We look for the biaxial strain in the (001) plane that brings the volume per atom of GaCuSiO4 (Cc) to 11.77 Å³ (tolerance 0.02 Å³), using PBE in the unnamed code. Runs are possible only at -1, -0.5, 0, +0.5 and +1 %.

Starting at 0 %, the calculation returns 11.82 Å³.
The current result is too high. It is known that stretching a crystal usually gives it more volume. This points to −0.5 %, which gives 11.74 Å³.
−0.5 % and 0 % sit next to each other in the list of settings. Their results enclose 11.77 Å³, but each misses it by more than the tolerance. The search stops here with −0.5 % as the closest, at 11.74 Å³. A straight line between the two points crosses the target near −0.31 %.